The task is to pick, from 13 sulfur-doped crystals, a crystal whose substitution energy is -0.99 eV, within 0.20 eV. The substitution energy is computed with PBEsol in the unnamed code, one candidate after another.

From earlier calculations, the change in volume per atom of each candidate is already known:

```json
[
  {"candidate": "Ba2LaTaO6", "crystal structure": "R-3", "defect": "S-doped, cell of 30 atoms", "change in volume (%)": 3.2},
  {"candidate": "BeTe", "crystal structure": "zinc blende", "defect": "S-doped, cell of 54 atoms", "change in volume (%)": -1.5},
  {"candidate": "Zr2HfTiO8", "crystal structure": "P2", "defect": "S-doped, cell of 48 atoms", "change in volume (%)": 0.8},
  {"candidate": "CsO2", "crystal structure": "I4/mmm", "defect": "S-doped, −2% biaxial strain in the (001) plane, cell of 24 atoms", "change in volume (%)": 2.3},
  {"candidate": "Sr3V2O8", "crystal structure": "R-3m", "defect": "S-doped, cell of 52 atoms", "change in volume (%)": 2.7},
  {"candidate": "Al4SbP3", "crystal structure": "Cm", "defect": "S-doped, cell of 32 atoms", "change in volume (%)": -0.6},
  {"candidate": "Al2InN3", "crystal structure": "Cm", "defect": "S-doped, cell of 36 atoms", "change in volume (%)": 3.7},
  {"candidate": "HfB2", "crystal structure": "P6/mmm", "defect": "S-doped, cell of 54 atoms", "change in volume (%)": 1.1},
  {"candidate": "Al4PN3", "crystal structure": "P3m1", "defect": "S-doped, cell of 32 atoms", "change in volume (%)": -0.1},
  {"candidate": "Mg3N2", "crystal structure": "P6_3/mmc", "defect": "S-doped, cell of 70 atoms", "change in volume (%)": 2.9},
  {"candidate": "Ca2SiO4", "crystal structure": "I4/mmm", "defect": "S-doped, cell of 35 atoms", "change in volume (%)": 6.0},
  {"candidate": "LaCuO3", "crystal structure": "R-3c", "defect": "S-doped, cell of 40 atoms", "change in volume (%)": 3.1},
  {"candidate": "Zr3InN2", "crystal structure": "P6_3/mmc", "defect": "S-doped, cell of 36 atoms", "change in volume (%)": 2.1}
]
```

In sulfur-doped crystals, the change in volume per atom and substitution energy have tended to move together in earlier results: a larger change in volume per atom mostly means a higher substitution energy. That guides the search.

The first candidate, S-doped LaCuO3, gives 3.05 eV. The value is above the target. A crystal with a smaller change in volume per atom is needed, so I took S-doped Al4PN3 (change in volume per atom of -0.1 %), and it gives -0.71 eV. Drawing a straight line through the last two points, the target corresponds to a change in volume per atom near -0.3 %. The nearest remaining crystal is S-doped Al4SbP3 (-0.6 %), which gives 0.03 eV. The result for S-doped Al4SbP3 moved away from the target, against the rule of thumb, so the change in volume per atom is not the only thing that matters here. Since the result is too high, I moved to a crystal with a smaller change in volume per atom, namely S-doped BeTe (-1.5 %), which gives -0.93 eV. That is within tolerance, so this crystal is the answer to the search.